### Identification of a crystal with a prescribed minimum direct gap among crystals of two elements

Calculations with rSCAN in VASP 6.6.1 are used to find, among 11 crystals of two elements, a crystal whose minimum direct gap equals 1.25 eV to within 0.20 eV. Only one candidate is calculated at a time.

The following table gives the known mean atomic mass of each candidate.

```
candidate    structure  mean atomic mass (u)
BAs           wurtzite                 42.87
OsAs2             Pnnm                113.36
MgO           wurtzite                 20.15
CrSi2           P6_222                 36.06
AlAs          wurtzite                 50.95
Y2O3             P-3m1                 45.16
AlSb       zinc blende                 74.37
CaO          rock salt                 28.04
PbSe         rock salt                143.09
CdTe          wurtzite                120.00
GaAs          wurtzite                 72.32
```

Candidates were chosen with reference to earlier results for crystals of two elements, which show that a higher mean atomic mass mostly goes with a smaller minimum direct gap.

Starting with AlAs, a value of 2.25 eV is obtained. Since the value is too high, the search moves to a higher mean atomic mass. For AlSb, with 74.37 u, 1.95 eV is obtained. From a linear estimate, a mean atomic mass of about 129.02 u is expected to give the target. The calculation is therefore performed for CdTe (120.00 u), the closest remaining candidate, giving 1.14 eV. This is within the tolerance of the target, 1.25 eV, and this crystal is therefore identified as the one sought. The search ended after three runs.